To find where the mean nearest-neighbour distance of Zn3CdTe2Se2 (Pm) equals 2.523 Å within 0.001 Å, we vary the pressure and calculate each setting with Stillinger-Weber in LAMMPS. We compute this quantity only at 0, 0.5, 1 and 1.5 GPa.

A first calculation at 0 GPa gives 2.535 Å.

With the current value too high, we turn to 0.5 GPa, because pressure usually brings the atoms closer together. This run yields 2.529 Å.

The straight line through the two most recent points crosses the target at roughly 1.00 GPa. Running at 1 GPa, as close as the settings allow, gives 2.523 Å.

This result lies within the tolerance, and the search ends.

The runs appear below in the sequence in which we performed them.

| pressure (GPa) | mean nearest-neighbour distance (Å) |
|---|---|
| 0 | 2.535 |
| 0.5 | 2.529 |
| 1 | 2.523 |